You want to know what pressure brings the lattice parameter c of GaAlP2 (R3m) to 18.69 Å, give or take 0.02 Å. I find out with PBEsol in Quantum ESPRESSO. The available runs cover 0, 1.5, 3 and 6 GPa, with nothing in between.

Starting at 6 GPa, I get a value of 18.50 Å. The value so far is too low. Since pressure usually shortens the lattice parameters, I move to 1.5 GPa, which gives 18.78 Å.

Drawing a straight line through the last two results, I expect the target near 2.9 GPa. I run the nearest available setting, 3 GPa, and get 18.68 Å. That is within the tolerance, and the search stops here.